### Target heat capacity at 300 K for BeTe (zinc blende): search over pressure

Calculations with LDA in Quantum ESPRESSO 7.5 are used to determine the pressure at which the heat capacity at 300 K of BeTe (zinc blende) equals 20.43 J/(K·mol of atoms), within 0.04 J/(K·mol of atoms). Calculations are available only at the following settings: 0, 2, 4 and 6 GPa.

The search starts at 4 GPa, with a result of 19.83 J/(K·mol of atoms). This is below the target, and a single run does not show which way to go, so a second run is made at 0 GPa. It gives 20.43 J/(K·mol of atoms). This meets the target within the tolerance. In total, two runs were needed.